The aim is to find the pressure at which ZrTaSiGe (Pmm2) has a density of 9.27 g/cm³, within 0.05 g/cm³. Each run is an MS2 calculation in VASP. No settings other than 0, 4, 8 and 16 GPa can be run.

At 0 GPa, the result is 9.04 g/cm³.

Because pressure raises the density, a value that is too low calls for a move toward 4 GPa. That run gives 9.29 g/cm³.

That meets the target of 9.27 g/cm³. Search complete.